## Finding a target Young's modulus among crystals of three elements

There are 12 crystals of three elements to choose from, and the goal is a Young's modulus of 111.26 GPa within 9.00 GPa. Candidates are calculated in turn with PET-OMat-S in UPET 0.3.1. Here is the volume per atom of each candidate, taken from earlier calculations:

| candidate | structure | volume per atom (Å³) |
|---|---|---|
| GaNi9Ge2 | P-3m1 | 11.4 |
| CrCo2Si | Heusler | 11.2 |
| Sc5In3N8 | Pmm2 | 12.1 |
| Cd3SeS2 | P3m1 | 27.4 |
| Y3GaN4 | P-43m | 16.6 |
| Ga6AsP5 | C222 | 21.3 |
| Ti3MoN4 | Cmmm | 9.7 |
| RuAsP | Pmn2_1 | 15.9 |
| CoIrSi2 | Pmn2_1 | 13.2 |
| Mn3RuSe8 | R-3 | 16.8 |
| AgPdSn8 | C222 | 25.8 |
| Al6Cu2Ru | P-3m1 | 16.4 |

For crystals of three elements, earlier results link a larger volume per atom to a lower Young's modulus in most cases. This is used to pick the next candidate. For Ti3MoN4, the first candidate, the result is 335.21 GPa. The last result lies above the target. Going to a larger volume per atom, the choice is Ga6AsP5 with 21.3 Å³, giving 116.90 GPa. This is close enough to 111.26 GPa, and the search ends here after two runs.